## Band gap of Si2Ge (C2/m) as a function of strain along [100] under uniaxial stress

PBE0 calculations with PySCF locate the strain along [100] under uniaxial stress giving Si2Ge (C2/m) a band gap of 1.466 eV (tolerance 0.010 eV). The underlying crystal structures were obtained by relaxation with PBEsol. Calculations are available only at 0, +1.2, +2.4 and +3.6 %.

At +1.2 %, the result is 1.673 eV.

The result lies above the target. To find the direction, we calculate at 0 % and obtain 1.756 eV.

A straight line through the last two runs reaches the target at about +4.2 %. The nearest available setting, +3.6 %, gives 1.464 eV.

This is within tolerance, and the search ends.